Our task is to find the biaxial strain in the (0001) plane at which AlGa3PN3 (P3m1) has a volume per atom of 13.294 Å³, within 0.020 Å³. We shall do this by running PET-MAD-S 1.6 calculations in UPET. We are limited to a fixed set of settings here, namely -0.75, 0, +0.75 and +1.5 %, so no other values can be chosen.

Starting at 0 %, we obtain 13.149 Å³. With the value currently too low, we can use the fact that stretching a crystal usually gives it more volume. This points us to +1.5 %, which gives 13.437 Å³. If we draw a straight line through the last two results, it meets the target at roughly +0.76 %. We therefore run at +0.75 %, the closest available setting, and get 13.293 Å³. The result is close enough to the target value of 13.294 Å³, so no further runs are needed.